This search covers 13 crystals that contain niobium. The target is a maximum zone-centre phonon frequency without LO shift of 191.54 cm⁻¹, within 20.00 cm⁻¹. We run MACE-MPA-0 in MACE 0.3.16 for one candidate at a time.

The table below lists the known mean atomic mass of each candidate.

| candidate | mean atomic mass (u) |
|---|---|
| HfNbSnO6 (Imm2) | 54.0 |
| Nb3Ge4Sn (Pmm2) | 86.0 |
| NbW3C4 (P4/mmm) | 86.6 |
| Ta3NbRu4 (Pmmm) | 130.0 |
| NbAl10W (P312) | 45.5 |
| Nb2CO (R-3m) | 53.5 |
| Sr2LaNbO6 (Pmm2) | 50.3 |
| NbVSe4 (Cmmm) | 76.6 |
| HfNb3S8 (Cmmm) | 59.5 |
| Ti3NbCN3 (R3m) | 36.3 |
| Ba2NbRuO6 (P4/mmm) | 56.5 |
| TiNbSi2Ge2 (F222) | 57.0 |
| KSrNbPO6 (F-43m) | 34.7 |

We use a trend from earlier results. In crystals that contain niobium, a higher mean atomic mass usually comes with a lower maximum zone-centre phonon frequency without LO shift. We start with HfNbSnO6. Its maximum zone-centre phonon frequency without LO shift comes out as 610.63 cm⁻¹. The result is too high, so we go to a higher mean atomic mass. The next candidate is Ta3NbRu4 (mean atomic mass 130.0 u). We get 204.27 cm⁻¹. So this crystal is the one we wanted. We stop.